### Search among films that contain selenium for a target ionisation energy

Sought: a crystal among 11 films that contain selenium whose ionisation energy is 5.89 eV, within 0.06 eV. The ionisation energy is obtained with PBE+D3(BJ) in GPAW, for one candidate at a time. The crystal structures had been relaxed with PBE before these calculations. Listed below, for each candidate, is the band gap as obtained in earlier calculations.

```
candidate	crystal structure	film	band gap (eV)
Ge3SeO5(001)	–	11 Å, Se at the surface	1.2
Cd3SeS2(11-20)	P3m1	8.5 Å	1.5
MgZnSe2(11-20)	P3m1	6.2 Å	2.5
Hg3TeSe2(010)	Imm2	13.6 Å	0.3
BiSb3Te3Se3(010)	Cm	8.3 Å	0.9
BiSbSe3(100)	Pnma	17.4 Å	1.0
Mg2SeS(11-20)	P3m1	8.3 Å	2.9
Be3Se2O(11-20)	–	11 Å, O at the surface	3.2
Sb4Te3Se3(010)	C2/m	4.2 Å	1.5
Zn2SeS(11-20)	P3m1	7.9 Å	2.3
Cd3TeSeS(11-20)	P3m1	8.8 Å	1.4
```

Earlier results for films that contain selenium show that those with a larger band gap mostly have a higher ionisation energy. This was used to guide the choice of candidates. For the first candidate, Cd3TeSeS(11-20), a value of 5.61 eV is found. With the result too low, Cd3SeS2(11-20) is taken next, as its band gap of 1.5 eV is larger. It gives 5.91 eV. The target of 5.89 eV is matched within the tolerance by this crystal, and the search was closed after two runs.